Biaxial strain in the (001) plane required for a target band gap in Ba2HfTiO6 (P4mm)

At which biaxial strain in the (001) plane does the band gap of Ba2HfTiO6 (P4mm) come to 2.428 eV, within 0.010 eV? Calculations with LDA in VASP 6.6.1 answer this. The calculations were performed on crystal structures previously relaxed with PBEsol. Runs are possible at -3, -1.5, 0, +1.5 and +3 % and at no other setting.

At 0 %, the first calculation gives 2.351 eV.

The result is too low. To see which way to move, a second run is made at -1.5 %, giving 2.421 eV. That is within the accepted range of the target, so the search finishes here.